## Searching crystals of space group P4/mmm for a chosen volume per atom

We searched 14 crystals of space group P4/mmm for one with a volume per atom of 10.976 Å³, within 0.800 Å³, computing the volume per atom of each candidate in turn with PBE in Quantum ESPRESSO 7.5.

Below, each candidate is shown with its known mean atomic mass.

```
candidate   mean atomic mass (u)
Li2Hf2O5                    50.1
CaCdF4                      38.1
NaLiIn2O2                   48.6
Mn6SiGeC2                   45.4
CdPbH4                      53.9
LaYTi2O6                    42.0
NbSiCN                      36.8
AlPt                       111.0
CaHfAl2O6                   36.9
Ba3ZnP2S                    81.6
Ba2ZrSnO6                   58.1
MnNi9Pt2                    81.1
K2CaIN                      51.8
Fe2Co2NiPt                  80.6
```

For crystals of space group P4/mmm, earlier results show a larger volume per atom mostly where the mean atomic mass is higher, so this trend guides the search.

Starting with CdPbH4, we obtain 12.745 Å³. Too high, so a lower mean atomic mass was needed next. NaLiIn2O2, with a mean atomic mass of 48.6 u, yields 15.799 Å³. The outcome for NaLiIn2O2 runs against the rule of thumb, showing that the mean atomic mass does not account for everything. The search continued. Since the result is too high, we chose NbSiCN, whose mean atomic mass is lower at 36.8 u, and obtained 10.550 Å³. That is close enough to the target, 10.976 Å³, and the search ends with this crystal after three runs.